Here the search runs over 8 crystals of two elements: the aim is a density of 3.2 g/cm³, within 0.3 g/cm³, and each candidate is calculated on its own with PBE in VASP. The mean atomic mass of each candidate is already known, and is listed below.

| candidate | mean atomic mass (u) |
|---|---|
| Si9Ge (I-4) | 32.54 |
| Si7Sn (Amm2) | 39.41 |
| IrSn (NiAs type) | 155.47 |
| PrY (R-3m) | 114.91 |
| Ag2Cl (CdI2 type) | 83.73 |
| MgW (Cmmm) | 104.07 |
| FeO2 (Fd-3m) | 29.28 |
| Fe4Co3 (R-3m) | 57.17 |

Earlier results for crystals of two elements show that those with a higher mean atomic mass mostly have a higher density as well, which helps to guide the choice.

We start with PrY, which gives 5.8 g/cm³. To bring the value down, the next choice has a lower mean atomic mass: Ag2Cl, at 83.73 u, giving 7.0 g/cm³. Ag2Cl goes the wrong way, which shows that the mean atomic mass alone does not decide the outcome. The search continues. To bring the value down, the next choice has a lower mean atomic mass: Si9Ge, at 32.54 u, giving 2.6 g/cm³. A linear estimate from the two latest results places the target at about 39.52 u in mean atomic mass. Si7Sn, at 39.41 u, is the closest remaining candidate, giving 3.0 g/cm³. That settles it: this is the crystal that meets the target of 3.2 g/cm³.